The question is which of 8 sheets that contain antimony has an in-plane Young's modulus of 76.63 N/m, within 1.00 N/m. It is answered by calculating the in-plane Young's modulus of the candidates one by one, with LDA in GPAW.

Earlier calculations have provided the mean nearest-neighbour distance of all candidates. They are collected in the following table.

| candidate | mean nearest-neighbour distance (Å) |
|---|---|
| GeSb2S4 | 2.614 |
| GeSb2Te3S | 2.834 |
| Sb2Se3 | 2.796 |
| SnSb2Te2Se2 | 2.890 |
| PbSb2Te2Se2 | 2.906 |
| Sb2S3 | 2.673 |
| GeSb2Te2Se2 | 2.815 |
| Sb2Te3 | 2.983 |

Earlier results for sheets that contain antimony show that those with a larger mean nearest-neighbour distance mostly have a lower in-plane Young's modulus. This is used to guide the choice of the next candidate.

1. First, Sb2Se3 is calculated, and a value of 70.29 N/m is found.
2. The result lies below the target. For this reason Sb2S3 is taken next, as its mean nearest-neighbour distance is smaller (2.673 Å). A value of 75.94 N/m is obtained.

Since the result is close enough to the target, 76.63 N/m, this crystal is taken as the answer.